**Targeting a specified density in GaN (zinc blende) through control of share of Ga replaced by Al**

Calculations with CHGNet 0.3.0, performed in the chgnet package, are used to determine the share of Ga replaced by Al at which the density of GaN (zinc blende) equals 6.0 g/cm³ to within 0.1 g/cm³. Within this study, a crystal can be evaluated at 0, 25, 50, 75 and 100 % only.

The search begins at 50 %, where the result is 4.6 g/cm³.

The result lies below the target. To establish which way to proceed, the calculation is repeated at 75 %, with the result 3.9 g/cm³.

The previous step proved to be in the wrong direction, and a run at 25 %, on the opposite side, returns 5.3 g/cm³.

The last step brought the value closer but fell short, so the setting is advanced to 0 %. The result is 6.0 g/cm³.

This value satisfies the tolerance, and the search therefore ends.